The question is at what biaxial strain in the (001) plane the volume per atom of NbO (Pm-3m) reaches 12.79 Å³, to within 0.04 Å³. It is answered by calculations with PBE in VASP. Worth bearing in mind that runs are limited to -2, -1, 0, +1 and +2 %.

A first calculation at +1 % comes out at 13.11 Å³. Because stretching a crystal usually gives it more volume, and the current value is too high, 0 % is the setting to try next. It gives 12.90 Å³. The last step went the right way but not far enough, so the next run is at -1 %, further on. It gives 12.69 Å³. Closing this one unmatched. -1 % is the closest result (12.69 Å³), but like its neighbour it sits outside the tolerance. Since 12.79 Å³ lies between the results for -1 % and 0 %, a straight-line estimate puts it at about -0.5 %.

The runs above are tabulated here in the sequence they were done.

\begin{tabular}{lr}
\hline
strain (\%) & volume per atom (Å³) \\
\hline
1 & 13.11 \\
0 & 12.90 \\
-1 & 12.69 \\
\hline
\end{tabular}